Which of 9 films that contain germanium has a surface energy of 2.15 J/m², within 0.05 J/m²? To find out, I calculated the surface energy with PBE+D3 in CP2K 2026.2 for one candidate after another. Each candidate's mean nearest-neighbour distance is known from earlier calculations and is given in the following table.

```
candidate         crystal structure    film  mean nearest-neighbour distance (Å)
Ge3N4(0001)                  P6_3/m   4.6 Å                                1.806
Ge2SnPb(11-20)                 P3m1   8.9 Å                                2.716
SiGeO4(010)                      Pc  15.3 Å                                1.654
BaGeF6(11-20)                  R-3m   3.7 Å                                1.954
GeSnO4(010)                    Cmmm   6.6 Å                                1.947
Ge5Pb(001)                     C2/m   9.8 Å                                2.559
Si2Ge3C(100)                   Imm2   7.2 Å                                2.172
GeO2(001)                  I4_1/amd   9.1 Å                                1.910
Si2GeSnC2(11-20)               P3m1   3.5 Å                                1.930
```

In my earlier results for films that contain germanium, those with a larger mean nearest-neighbour distance mostly have a lower surface energy. I used this to guide the choice, but only within films that contain germanium.

For the first candidate, Ge5Pb(001), I obtained 0.94 J/m². To bring the value up, I turned to a crystal with a smaller mean nearest-neighbour distance. That was GeO2(001), at 1.910 Å, which gave 1.96 J/m². A straight line through the last two results puts the target at a mean nearest-neighbour distance of about 1.789 Å. Of the candidates left, Ge3N4(0001) comes nearest with 1.806 Å, and it gave 2.18 J/m². Since this result is within the tolerance, I stopped here. This is the crystal the search was for.